### Finding the share of Ga replaced by Al at which Ga2O3 (R-3c) reaches a wanted maximum zone-centre vibration frequency

Using the unnamed code with PBE, we search for the share of Ga replaced by Al at which the maximum zone-centre vibration frequency of Ga2O3 (R-3c) equals 667 cm⁻¹, allowing 4 cm⁻¹. Runs can be performed at 0, 25, 50, 75 and 100 %, but not at any intermediate setting.

The first calculation, at 75 %, yields 701 cm⁻¹. That is above the target. A second run, at 50 %, gives 684 cm⁻¹ and shows the direction. A linear estimate from the last two results points to about 25 %, so we run at 25 % and obtain 666 cm⁻¹. This is within the tolerance, so the search ends here after three runs.